This search covers 11 films with (110) faces that contain oxygen. The target is an electron affinity of 1.85 eV, within 0.10 eV, and each candidate gets its own LDA run in CP2K.

Here is the mean nearest-neighbour distance of each candidate, taken from earlier calculations.

```
candidate       crystal structure                    film  mean nearest-neighbour distance (Å)
Mn2As2O7(110)                C2/m                  10.4 Å                                 1.76
Mg2ZnGeO4(110)                  –  8 Å, Ge at the surface                                 2.08
TiO2(110)                I4_1/amd                   6.7 Å                                 1.83
ScAsO4(110)              I4_1/amd                   4.8 Å                                 1.76
MgO(110)              zinc blende                   6.4 Å                                 1.90
Mg2ZnSnO4(110)                  –  8 Å, Sn at the surface                                 2.09
ZnO(110)              zinc blende                  11.3 Å                                 1.91
LaSO(110)                    Cmce                   8.1 Å                                 2.19
ZrO2(110)                I4_1/amd                   5.7 Å                                 1.95
MgZnO2(110)                P4/mmm                   4.3 Å                                 2.10
YPO4(110)                I4_1/amd                   7.3 Å                                 1.66
```

Earlier results show a trend for films with (110) faces that contain oxygen. A larger mean nearest-neighbour distance usually comes with a smaller electron affinity. We choose candidates with this in mind.

The search begins with ZrO2(110). The result is 3.12 eV.

Since the result is too high, the next candidate has a larger mean nearest-neighbour distance: MgZnO2(110), at 2.10 Å, giving 3.58 eV.

MgZnO2(110) goes the wrong way, against the rule of thumb. The mean nearest-neighbour distance alone does not decide the result. Since the result is too high, the next candidate has a larger mean nearest-neighbour distance: LaSO(110), at 2.19 Å, giving 1.85 eV.

This crystal is the one we were looking for.